In this example we had 11 sheets that contain titanium and wanted to find one with a work function of 4.856 eV, within 0.040 eV. We calculated the work function with PBE in Quantum ESPRESSO 7.5, one candidate at a time.

Before starting, we collected the mean nearest-neighbour distance of every candidate from earlier calculations, as shown in the following table.

\begin{tabular}{lr}
\hline
candidate & mean nearest-neighbour distance (Å) \\
\hline
ZrTiTe2Se2 & 2.683 \\
TiSnS4 & 2.485 \\
TiMoSe4 & 2.547 \\
TiWSe2S2 & 2.462 \\
ZrTi2SnSe8 & 2.611 \\
TiReSe4 & 2.527 \\
TiMoTe3Se & 2.659 \\
Zr2HfTiTe8 & 2.852 \\
TiPtSe4 & 2.548 \\
TiSeS & 2.468 \\
Ti2WSn2Se10 & 2.577 \\
\hline
\end{tabular}

Among sheets that contain titanium, a larger mean nearest-neighbour distance had mostly gone together with a smaller work function in earlier results. This pattern helped us decide which candidate to try.

Our first calculation was for Ti2WSn2Se10, which gave 5.410 eV. Since the value was too high, the next candidate needed a larger mean nearest-neighbour distance. We took ZrTiTe2Se2 (2.683 Å), which gave 5.028 eV. The result was above the target. We therefore picked Zr2HfTiTe8, with a larger mean nearest-neighbour distance of 2.852 Å, and got 4.848 eV. That was close enough, and we had found the crystal we were after.